Search over 13 crystals that contain oxygen for a density of 4.10 g/cm³, within 0.20 g/cm³. One MACE-MPA-0 calculation per candidate, run in MACE 0.3.16. Known mean atomic mass of each candidate:

```
candidate,mean atomic mass (u)
HfTi2NbO8 (Cmm2),41.26
V2O5 (I4/mmm),25.98
LaScO3 (cubic perovskite),46.37
HfSi2GeO8 (P3),36.27
Ca3MgCdO5 (Imm2),33.69
MnP2O6 (P-31m),23.65
BaGe2PbO6 (P4/mmm),58.58
Ba3CdSn4O12 (Pmm2),59.56
SiGe2SnO8 (Pm),35.00
La2MgHfO6 (R3),57.66
LaScTa2O8 (P2),56.15
GaIn3O6 (R3),51.02
Zn2CdO3 (I-4m2),48.53
```

In earlier results for crystals that contain oxygen, mean atomic mass and density mostly rise together: a higher mean atomic mass goes with a higher density. The next candidate is chosen on that basis. The first candidate is Zn2CdO3. Its density comes out as 5.84 g/cm³. Too high, so a crystal with a lower mean atomic mass is next: SiGe2SnO8 (mean atomic mass 35.00 u). It gives 5.83 g/cm³. Too high. MnP2O6, whose mean atomic mass is 23.65 u, is lower in mean atomic mass and gives 4.09 g/cm³. This crystal matches the target within the tolerance, which ends the search after three runs.